Objective: find the biaxial strain in the (001) plane at which the minimum direct gap of BeSe (zinc blende) reaches 4.50 eV within 0.01 eV. Each run is a PBE calculation in Elk 10.4.9. The geometries are those obtained from an earlier relaxation with PBEsol. Runs are available only at the following settings: -2.25, -1.5, -0.75 and 0 %.

Run 1, at 0 %: 4.46 eV.

First run: boundary setting, value too low. Consequently only one direction is open. The next run, with -0.75 %, returns 4.50 eV. This meets the target within the tolerance, which concludes the search.